The aim is to find the share of Al replaced by Y that brings the volume per atom of Al2O3 (R-3c) to 10.049 Å³, to within 0.200 Å³. Each run is a calculation with PBEsol in the unnamed code. Calculations are available only at 0, 25, 50, 75 and 100 %.

A first run at 25 % yields 9.607 Å³. This is below the target. One run does not show which way to go, so a second run is made at 75 %. It gives 12.472 Å³. The results at 25 % and 75 % bracket the target. The next setting, 50 %, lies between them and gives 10.046 Å³. Since the value is now within the tolerance, no further runs are needed. The search took three runs in all.